From 16 crystals that contain silicon, find one with a band gap of 6.1 eV, to within 0.2 eV. Candidates are calculated singly with revPBE+D3(BJ) in Quantum ESPRESSO. All structures come from an earlier relaxation with PBEsol, a different method. For all candidates, the mean atomic mass is given below:

| candidate | mean atomic mass (u) |
|---|---|
| SiC (R3m) | 20 |
| CaSi (Cmcm) | 34 |
| SiO2 (P3_221) | 20 |
| ZnSiN2 (P3m1) | 30 |
| Si2GeN4 (P2_1/m) | 26 |
| SiO2 (P3_121) | 20 |
| SiC (wurtzite) | 20 |
| Si3SnO8 (Cmmm) | 28 |
| Si3N4 (P6_3/m) | 20 |
| Mg2SiO4 (spinel) | 20 |
| Si2N2O (Cmc2_1) | 20 |
| SiGeO4 (P2_1/c) | 27 |
| SiO2 (rutile) | 20 |
| MgZnSi2N4 (Pc) | 25 |
| SiGeN2O (Cc) | 29 |
| BaSi (Cmcm) | 83 |

To choose the next candidate, use the trend seen earlier for crystals that contain silicon: those with a higher mean atomic mass mostly have a smaller band gap.

The first candidate is BaSi, with a band gap of 0.0 eV. Since the value is too low, the search moves to a lower mean atomic mass. The choice is CaSi (34 u), which gives 0.0 eV. Too low. Next is SiO2 (P3_221), chosen for its lower mean atomic mass of 20 u, and it gives 6.1 eV. Match found. The search is complete after three runs.